The question is which biaxial strain in the (110) plane brings the mean nearest-neighbour distance of Si (diamond) to 2.3554 Å within 0.0020 Å. I calculate this with SevenNet-l3i5 in SevenNet. I could only run the calculations at -1.6, -0.8, 0, +0.8 and +1.6 %.

I start at 0 %, which gives 2.3671 Å. So far the result is too high, and stretching a crystal usually moves its atoms apart. I therefore tried -0.8 % next and got 2.3553 Å. This result is within the tolerance, which ends the search after two runs. An interpolation between runs puts exactly 2.3554 Å at about -0.793 %.